The task is to find the pressure at which MgO (rock salt) has a density of 3.645 g/cm³, allowing a deviation of 0.004 g/cm³. To do so, we perform calculations with PBE+D2 in ABINIT. The calculations can be carried out only at the following settings: 0, 1.5, 3 and 4.5 GPa.

We begin at 3 GPa and obtain 3.676 g/cm³. The current value is too high. From physics we expect the following: pressure raises the density. Following this, we continue with 1.5 GPa and obtain 3.647 g/cm³. This lies within the tolerance, and we stop the search at this point.